Which shear strain between [010] and [001] brings the minimum direct gap of Ga3Sb2As (Imm2) to 1.20 eV, within 0.02 eV? Calculations with PBE0, carried out in VASP, settle this. The structures used here come from an earlier relaxation with r2SCAN. Calculations can be run only at the settings 0, +1.8, +3.6 and +5.4 %.

A first calculation at 0 % gives 1.34 eV. With the first run at the edge of the range and its value too high, one side of the range is closed. The next run is at +1.8 %. Its value is 1.33 eV. The direction was right, but the step was too short. At +3.6 %, further along, the value is 1.25 eV. By a linear estimate, the target lies at about +4.7 %. The closest setting we can use is +5.4 %, which gives 1.17 eV. The search therefore finds no suitable setting. The target of 1.20 eV lies between the results of the adjacent settings +3.6 % and +5.4 %. Both lie outside the tolerance. The closer one is +5.4 %, which yields 1.17 eV. Interpolating linearly between the two gives about +4.7 %.